This entry searches 12 crystals that contain gold for one with a maximum zone-centre phonon frequency without LO shift of 155.23 cm⁻¹, within 9.00 cm⁻¹. Each candidate is calculated in turn with PBEsol in SIESTA.

Earlier calculations already give the mean nearest-neighbour distance for every candidate, as listed here.

```
candidate      structure  mean nearest-neighbour distance (Å)
KAu3Se2            P-3m1                               2.6834
AuPt3         Cu3Au type                               2.7980
NaAuSe          P6_3/mmc                               2.7964
AuPd2          CdI2 type                               2.7479
Mg2AlAuTe4         I-42m                               2.6965
MgAuSb      half-Heusler                               2.8174
Ag2Au          CdI2 type                               2.8690
HfGaAu2          Heusler                               2.8300
AuAsPI              Pmm2                               2.5725
LiAu           CsCl type                               2.6590
Au2S               Pn-3m                               2.2767
CdAuSn          P6_3/mmc                               2.8876
```

The choice here is guided by earlier results for crystals that contain gold, where a larger mean nearest-neighbour distance has mostly come with a lower maximum zone-centre phonon frequency without LO shift. First up is LiAu, with a result of 391.53 cm⁻¹. That is above the target. Next comes CdAuSn, with a larger mean nearest-neighbour distance of 2.8876 Å, and it gives 155.98 cm⁻¹. The result falls within the tolerance, so this crystal is the answer and no more candidates need checking.